The aim here is a density of 3.886 g/cm³ for SiC (rock salt), accurate to 0.007 g/cm³, and the setting to vary is the biaxial strain in the (001) plane. All runs use PBEsol in GPAW 26.7.0. It is worth stating the constraint explicitly: the only settings available for runs are 0, +1, +2 and +3 %.

A first run at +2 % yields 3.928 g/cm³. The value so far is too high. Since stretching a crystal usually lowers its density, the next setting should lie on the side this indicates, and so we take +3 %, which gives 3.884 g/cm³. The result is close enough to the target of 3.886 g/cm³, and no further runs are needed. For exactly 3.886 g/cm³, interpolation between the runs gives a setting of about +2.95 %.